Calculations with PBEsol in VASP 6.6.1 are used to determine the biaxial strain in the (001) plane at which Zn2Be2Te3S (Cm) attains a volume per atom of 23.44 Å³, to within 0.04 Å³. Runs are possible at no settings other than 0, +1, +2 and +3 %, so the question can be answered only to within the spacing of this set.

The first run, at 0 %, gives 22.61 Å³.
It is known that stretching a crystal usually gives it more volume. With the current value too low, this fixes the side on which the search must continue, and the run with +1 % returned 22.88 Å³.
The last two runs, joined by a straight line, suggest that the target is reached at about +3.1 %. We therefore take +3 %, the nearest setting, and obtain 23.42 Å³.
This meets the target 23.44 Å³ within the tolerance, which concludes the search after three runs.